Finding the share of Se replaced by S at which BiSbTe2Se (single layer) reaches a target lattice parameter a

At what share of Se replaced by S is the lattice parameter a of BiSbTe2Se (single layer) equal to 4.180 Å, within 0.002 Å? We answer with LDA runs in VASP 6.6.1. Runs are possible only at 0, 33.3, 66.7 and 100 %.

A first run at 66.7 % yields 4.167 Å.

This is too low, and one run cannot show which way to go, so a second run is made at 33.3 %. It gives 4.180 Å. Close enough to 4.180 Å, within the tolerance. Done.